Among 8 crystals of four elements, we look for one with a Young's modulus of 77.6 GPa ± 3.0 GPa. Candidates are calculated one by one with PET-MAD-S 1.6+D3(BJ) in UPET 0.3.1. Known mean nearest-neighbour distances of the candidates, from earlier calculations:

```
candidate             mean nearest-neighbour distance (Å)
Al3GaAs3P (R3m)                                    2.4130
ZrHf2Se4S2 (Cm)                                    2.5990
In6TeSe2S3 (Cm)                                    2.6034
BaZnAsF (P4/nmm)                                   2.5935
Cs2Pb2Br5Cl (I4/mmm)                               3.1459
YSc4AlN6 (Pm)                                      2.1698
Al3GaSbAs3 (R3m)                                   2.4695
Al3SbAsP (Imm2)                                    2.4598
```

The choice uses a trend from earlier results for crystals of four elements: where the mean nearest-neighbour distance is larger, the Young's modulus is mostly lower.

Starting with Al3GaAs3P, the calculation gives 105.2 GPa.

The value exceeds the target, so the choice moves to a larger mean nearest-neighbour distance. Al3GaSbAs3 (2.4695 Å) gives 90.4 GPa.

Too high, so next a crystal with a larger mean nearest-neighbour distance: BaZnAsF, at 2.5935 Å. It gives 78.5 GPa.

With this result the target 77.6 GPa is met, and this crystal is the answer.